The question here is which of 11 crystals of space group R-3m has an elastic constant C33 of 64.19 GPa, to within 1.00 GPa. I calculated the elastic constant C33 of the candidates one after another with PBE+D3(BJ), using GPAW. The volume per atom of every candidate is known from earlier calculations and is given in the following table.

```
candidate  volume per atom (Å³)
CdCl2                     24.85
Bi2Te3                    33.43
CdI2                      35.61
Sb2S3                     23.52
MgI2                      33.63
Bi2Se3                    28.09
GaS                       21.78
In2S3                     21.95
Bi2S3                     25.40
CdBr2                     29.00
As                        20.96
```

The choice of candidates was guided by earlier results for crystals of space group R-3m, in which a larger volume per atom was mostly accompanied by a lower elastic constant C33.

1. I began with Bi2Te3 and found an elastic constant C33 of 50.05 GPa.
2. The result lies below the target, which calls for a smaller volume per atom. I took Bi2Se3, at 28.09 Å³, and its calculation gave 46.97 GPa.
3. The result for Bi2Se3 moved away from the target, contrary to the rule of thumb, so the volume per atom is evidently not all that matters. I continued the search nonetheless. With the result too low, I selected In2S3, which has a smaller volume per atom of 21.95 Å³. It yielded 40.84 GPa.
4. With In2S3, the value went the wrong way, despite the rule of thumb. I conclude that the volume per atom is not all that counts, and I continued with the remaining candidates. Since the result is below the target, the next candidate was As, with a smaller volume per atom of 20.96 Å³. This gave 64.44 GPa.

This crystal is therefore the one I was looking for.